This section determines, by PBEsol calculations in VASP 6.6.1, the strain along [100] under uniaxial stress that brings the minimum direct gap of Si3Ge3N8 (Pm) to 3.31 eV with a tolerance of 0.01 eV. Runs may be carried out at -1.5, -0.75, 0, +0.75 and +1.5 %, and at no other settings.

Run one is made at 0 % and gives 3.34 eV. Too high so far. A second run, needed to establish the direction, is made at +1.5 % and returns 3.26 eV. A straight line through the last two runs reaches the target at about +0.56 %. The nearest available setting is +0.75 %, which gives 3.31 eV. This is within tolerance of the target, so the search ends here.